The question is which of the 10 crystals of four elements reaches a bulk modulus of 30.00 GPa within 5.00 GPa. Each candidate gets its own calculation with PBEsol in VASP 6.6.1. The formation energy of each candidate is known from earlier calculations. The table lists it.

| candidate | structure | formation energy (eV/atom) |
|---|---|---|
| LuY2ScO6 | P-6m2 | -3.6147 |
| Tl2HgSiTe4 | I-42m | -0.1764 |
| SrCaW2O8 | I-4 | -2.6973 |
| MgScGaO4 | Imma | -2.7802 |
| BaSr3Br2N2 | Pm | -1.4062 |
| K2Na2HCl3 | I4/mmm | -1.4207 |
| InCd2CuSe4 | I-42m | -0.4776 |
| NaCo2AgO4 | C2/m | -1.0240 |
| Mg4HfSiO8 | F-43m | -2.9647 |
| La6AlInN2 | Fm-3m | -0.8768 |

In crystals of four elements, formation energy and bulk modulus mostly move in opposite directions, according to earlier results. So a higher formation energy points to a lower bulk modulus. This guides the choice.

NaCo2AgO4 goes first and gives 158.81 GPa. The result is above the target, so a crystal with a higher formation energy comes next. This is Tl2HgSiTe4, with -0.1764 eV/atom. Its result is 27.11 GPa. This is the crystal sought. The search took two runs.